The task is to pick, from 9 crystals of space group R-3m that contain arsenic, the one whose volume per atom is 24.3 Å³ within 0.5 Å³. We work through the candidates one by one, using PBE in the unnamed plane-wave code. Before starting, it helps to list what we already know: the mean atomic mass of every candidate.

```
candidate  mean atomic mass (u)
Sc4As3                    57.80
TaAs3                    101.43
BiAsTe2                  134.78
BAs                       42.87
Ag2As                     96.89
Sb2As3                    93.66
As3P2                     57.34
Si3As                     39.79
Y2As                      84.24
```

Among crystals of space group R-3m that contain arsenic, earlier results show that the volume per atom is mostly larger when the mean atomic mass is higher. This guides our choice of candidate.

To begin, we take As3P2, which gives 18.2 Å³.

We are below the target, so we go to Sb2As3, whose mean atomic mass of 93.66 u is higher. This gives 24.0 Å³.

The search ends with Sb2As3, at 24.0 Å³. That meets the target, and it needed two runs.